At which strain along [100] under uniaxial stress does YbH2 (Pnma) have a uniaxial stress of 0.9 GPa, within 0.2 GPa? To be answered by MACE-MPA-0 calculations in MACE 0.3.16. Runs are available only at -2, -1, +1 and +2 %.

Initial setting -1 %, result -0.9 GPa. The result is too low, and more stretching needs more tensile stress. That points to +1 %, which was run next and gives 0.8 GPa. This is within the tolerance around the target of 0.9 GPa, so the search ends here after two runs.